### Tuning the band gap of Mg4Zn3O7 (R3m) through the biaxial strain in the (11-20) plane

I ask at which biaxial strain in the (11-20) plane the band gap of Mg4Zn3O7 (R3m) reaches 2.902 eV, within 0.010 eV, and answer this with BLYP calculations in SIESTA. The structures used here had been relaxed beforehand with r2SCAN, a different method. Only the settings -4.5, -3, -1.5 and 0 % could be computed, so the answer has to be chosen from among them.

The initial run at 0 % gives a value of 2.610 eV. I began at an extreme of the setting range and obtained a value below the target. That left settings on one side only, and I continued with −3 %, which yielded 2.811 eV.

From a linear estimate based on the last two runs, I expect the target near −4.4 %. I run the closest available setting, −4.5 %, and obtain 2.903 eV. This matches the target of 2.902 eV within the tolerance, so I stopped the search after three runs.